The question is at which pressure the change in volume per atom of LiNb2AlO6 (Pmm2) reaches -4.01 %, within 0.30 %. Calculations with r2SCAN in VASP 6.6.1 answer it. Runs are available only at 2, 4, 6 and 8 GPa.

The first run, at 4 GPa, gives -3.36 %.

This is too high. One run does not show which way to go. So a second run is made at 6 GPa. It gives -4.86 %. Neither 4 GPa nor 6 GPa reaches -4.01 % within the tolerance, though the target lies between their results. These two settings are neighbours, so no setting fits. Of the two, 4 GPa is closer, with -3.36 %. A straight line through both results meets the target near 4.9 GPa.